We search for the biaxial strain in the (0001) plane at which the volume per atom of MoN (P6_3/mmc) reaches 9.623 Å³ within 0.030 Å³, computing each run with PET-OMAD-S in UPET 0.3.1. We restrict the calculations to the settings -2, -1, 0, +1 and +2 %, since the setup admits no others.

Starting at 0 %, we find 9.813 Å³.

The current value is too high. Since stretching a crystal usually gives it more volume, the search moves to -2 %, which gives 9.559 Å³.

The target lies between the results at -2 % and 0 %, so we run next at -1 %, between them. It gives 9.685 Å³.

No setting meets the tolerance. The results for -2 % and -1 %, which are neighbours, bracket the target of 9.623 Å³. We report -1 %, with 9.685 Å³, as the closest, and linear interpolation places the target near -1.5 %.